# Which of the crystals of space group Imm2 has the wanted formation energy

This search goes through 10 crystals of space group Imm2 for a formation energy of −0.234 eV/atom, within 0.040 eV/atom. PBE calculations in VASP treat one candidate at a time. Below is the mean nearest-neighbour distance for each candidate, as found in earlier calculations.

```
candidate    mean nearest-neighbour distance (Å)
Mg3Se2S                                     2.51
AlGa2SbAs2                                  2.54
Hf2CoRu2Si4                                 2.44
Al2GaAs2N                                   2.12
Sc2GaIn2Sb5                                 2.81
ScPb2AsO6                                   2.05
Al4W4BiSb3                                  2.79
ZnCu3O4                                     1.98
VW3Si5                                      2.63
Zn2CdTeS2                                   2.47
```

Earlier results for crystals of space group Imm2 show that those with a larger mean nearest-neighbour distance mostly have a higher formation energy. This guides the choice of candidate.

1. First: Al4W4BiSb3. Result: 0.213 eV/atom.
2. The last result is too high. A smaller mean nearest-neighbour distance points to AlGa2SbAs2 (2.54 Å), which gives −0.290 eV/atom.
3. Too low. Next comes VW3Si5, with a larger mean nearest-neighbour distance of 2.63 Å. Result: −0.198 eV/atom.

This is the crystal that was looked for, so the search ends.